Finding the biaxial strain in the (010) plane that gives Mg2As2O7 (C2/m) a chosen strain normal to the plane

Using PBEsol in SIESTA 5.4.2, we look for the biaxial strain in the (010) plane at which Mg2As2O7 (C2/m) reaches a strain normal to the plane of 3.9 %, allowing a deviation of 0.4 %. We cannot choose the setting freely, because runs are possible only at -3, -1.5, +1.5 and +3 %.

Our first run is at +3 %. It gives -3.2 %. As a crystal that is stretched in a plane usually gets thinner across it, and the present value is too low, the search moves towards -1.5 %. With this setting we obtain 1.9 %. A straight line through the last two runs reaches the target at about -3.3 %. The nearest setting available is -3 %, which gives 3.9 %. With this value inside the tolerance, the search is complete after three runs.

The table below lists every run described above, in the order in which it was made.

```
strain (%)  normal strain (%)
3                        -3.2
-1.5                      1.9
-3                        3.9
```